For Li6Br3N (Fm-3m), the pressure is changed until the lattice parameter a comes to 8.1612 Å, within 0.0400 Å. Method: PBEsol. Program: VASP. Runs are available only at 0, 4, 8, 12 and 16 GPa.

Starting at 8 GPa gives 8.3374 Å. So far the value is too high. The search moves to 12 GPa because pressure usually shortens the lattice parameters. Result: 8.1720 Å. This meets the target of 8.1612 Å. No further runs.